Here the aim was a maximum zone-centre phonon frequency without LO shift of 138 cm⁻¹, within 20 cm⁻¹, among 10 crystals that contain germanium. Each candidate was calculated in turn at the PBE level in VASP. The volume per atom of each candidate, known from earlier calculations, is listed in the following table.

| candidate | volume per atom (Å³) |
|---|---|
| HfTiGe2O6 (Fm-3m) | 12.7 |
| KAgGeF6 (F-43m) | 17.5 |
| HfGeO3 (Amm2) | 14.1 |
| GeSn (NiAs type) | 25.2 |
| WMoSi2Ge2 (P4mm) | 14.5 |
| Si7Ge (Pmm2) | 20.8 |
| GeS2 (Pa-3) | 18.4 |
| HfGeO3 (cubic perovskite) | 13.7 |
| PdMoGe (P4/nmm) | 16.2 |
| Li2GeTeO6 (R3) | 9.8 |

In earlier results for crystals that contain germanium, those with a larger volume per atom were mostly found to have a lower maximum zone-centre phonon frequency without LO shift, and the candidates were selected accordingly. Starting with KAgGeF6, we obtain a maximum zone-centre phonon frequency without LO shift of 558 cm⁻¹. Next, GeSn was chosen for its larger volume per atom of 25.2 Å³, since the previous value was too high. It yields 132 cm⁻¹. The search among crystals stopped here, with the sought crystal identified after two runs.